## Adjusting the density of SiGeO4 (P2_12_12) by varying the pressure

We wish to determine the pressure that brings the density of SiGeO4 (P2_12_12) to 5.29 g/cm³, to within 0.01 g/cm³. The calculations are made in GPAW with PBE. The calculations can be carried out only at the following settings: 0, 2, 4 and 8 GPa.

The first run, at 0 GPa, gives 5.21 g/cm³.

Our result is too low, and we use what is known to decide the next step. As pressure raises the density, the appropriate setting is 4 GPa. With it we obtain 5.29 g/cm³.

This lies within the tolerance, and we stop the search at this point.